**Matching a target density of states near the Fermi level in RuMoN2 (Cmc2_1) by varying the biaxial strain in the (001) plane**

For RuMoN2 (Cmc2_1), the aim is a density of states near the Fermi level of 0.664 states/eV per atom within 0.004 states/eV per atom. The biaxial strain in the (001) plane is varied, and each setting is calculated with PBE in VASP. The available settings for this search are -2, -1, 0, +1 and +2 %, so the answer has to be taken from these alone.

A first calculation at 0 % gives a value of 0.614 states/eV per atom. The value is below the target. Since one run alone does not indicate the direction, we try +1 %, which gives 0.652 states/eV per atom. Since the result is closer but still short of the target, we continue to +2 %, which yields 0.662 states/eV per atom. This is within the tolerance, and the search ends with three runs in total.

The complete set of runs, in order of execution, is given in the table that follows.

```
strain (%)	DOS within 0.4 eV of the Fermi level (states/eV per atom)
0	0.614
1	0.652
2	0.662
```